# Setting the volume per atom of Si5Ge3 (Amm2) by strain along [010] under uniaxial stress

At which strain along [010] under uniaxial stress does the volume per atom of Si5Ge3 (Amm2) come to 20.92 Å³, within 0.02 Å³? Calculations with r2SCAN in GPAW answer this. The set of permitted settings is -2.4, -1.6, -0.8 and 0 %. Runs outside this set are not possible.

The search starts at 0 %, which gives 21.14 Å³. The current value is too high. Since stretching a crystal usually gives it more volume, the next run uses −0.8 %. It gives 21.03 Å³. By a linear estimate, the target lies at about −1.60 %. Running at the nearest available setting, −1.6 %, gives 20.93 Å³. The result meets the target of 20.92 Å³ within tolerance. The search ends after three runs.

All runs described above are listed below in the order in which they were made.

| strain (%) | volume per atom (Å³) |
|---|---|
| 0 | 21.14 |
| −0.8 | 21.03 |
| −1.6 | 20.93 |